For W3MoO12 (I4mm) we set out to find the strain along [100] under uniaxial stress at which its mean nearest-neighbour distance reaches 1.817 Å, within 0.001 Å, by calculation with HSE06 in VASP 6.6.1. The set of settings we were able to run comprises -2.4, -1.2, 0, +1.2 and +2.4 % and nothing else.

At 0 %, the first calculation returned 1.805 Å. Since stretching a crystal usually moves its atoms apart, and the value found so far was too low, the search shifted to +1.2 %, where the result was 1.811 Å.

A straight line through the last two runs reaches the target at about +2.4 %. The nearest available setting is +2.4 %, and the run there gave 1.817 Å. The result matches the target of 1.817 Å within the tolerance, and with three runs made the search was finished.